### Finding the pressure that gives ZnSiN2 (R3m) the wanted density

To find the pressure for which the density of ZnSiN2 (R3m) equals 5.025 g/cm³ within 0.020 g/cm³, we run a series of PBE+D3(BJ) calculations in SIESTA. Runs can be carried out at 0, 5, 10 and 15 GPa but not in between or beyond these settings.

The first run, at 0 GPa, gives 4.781 g/cm³.

It is well established that pressure raises the density. With the current value too low, the sensible next choice is 10 GPa, and it yields 5.021 g/cm³.

This meets the tolerance, and the search ends here, having taken two runs in total.